# Strain along the line at right angles to a shortest lattice vector under uniaxial stress and the minimum direct gap of GeAsSe (single layer)

At which strain along the line at right angles to a shortest lattice vector under uniaxial stress does the minimum direct gap of GeAsSe (single layer) reach 3.05 eV, within 0.01 eV? GLLB-SC calculations in GPAW are used to find out. All calculations used structures relaxed beforehand with PBE. Runs are available only at -1, 0, +1 and +2 %.

At +1 %, the starting point, the result is 2.99 eV. Below target. A second point at 0 % is needed to see the direction and gives 3.02 eV. A linear estimate from the last two runs puts the target near −1.0 %. The closest setting available is −1 %, and it yields 3.05 eV. The search is complete after three runs, since this value is within the tolerance.